This search determines the pressure that gives GeO2 (rutile) a minimum direct gap of 2.71 eV within 0.01 eV. Each run is an r2SCAN+D3(BJ) calculation in GPAW. The available settings are limited to 0, 1.5, 3 and 6 GPa.

The search begins at 1.5 GPa, which gives 2.50 eV. The value is too low. A single run gives no direction, so a second run follows at 3 GPa, giving 2.57 eV. A straight line through the last two runs reaches the target at about 6.0 GPa. The nearest available setting is 6 GPa, which gives 2.71 eV. The value falls inside the tolerance, which ends the search.